We calculate the substitution energy of 10 indium-doped crystals one after the other with r2SCAN in VASP 6.6.1, until a value lies within 0.100 eV of 2.738 eV.

The candidates and their distances to the site's neighbours, as obtained in earlier calculations, are as follows.

```
candidate  crystal structure                      defect  mean distance to neighbours (Å)
GeSiC2                 P-4m2  In-doped, cell of 32 atoms                             2.15
Si7Ge2C3                  Cm  In-doped, cell of 36 atoms                             2.48
Hf2Ge                 I4/mcm  In-doped, cell of 24 atoms                             2.85
Li2CdPb              Heusler  In-doped, cell of 32 atoms                             2.98
Rb2SnBr6               Fm-3m  In-doped, cell of 36 atoms                             2.68
Si2Sn                  I-4m2  In-doped, cell of 30 atoms                             2.56
WSnO4                  P2_13  In-doped, cell of 24 atoms                             2.21
SiGeO4                  Cmmm  In-doped, cell of 24 atoms                             2.06
TiAl                  P4/mmm  In-doped, cell of 32 atoms                             2.90
VZn3              Cu3Au type  In-doped, cell of 32 atoms                             2.75
```

For indium-doped crystals, earlier results indicate that the substitution energy is mostly lower where the distance to the site's neighbours is larger. The choice of candidates follows this trend.

The search begins with In-doped VZn3, which gives 0.372 eV.

Below target, so the search moves to In-doped SiGeO4, with a smaller distance to the site's neighbours (2.06 Å), and obtains 3.408 eV.

A straight line through the last two results puts the target at a distance to the site's neighbours of about 2.21 Å. Of the remaining crystals, In-doped WSnO4 comes nearest (2.21 Å) and gives 0.672 eV.

From a straight line through the last two points, the target lies at a distance to the site's neighbours of about 2.10 Å, so In-doped GeSiC2, the nearest remaining candidate at 2.15 Å, is next and gives 2.763 eV.

With this result the crystal in question is found, after four runs.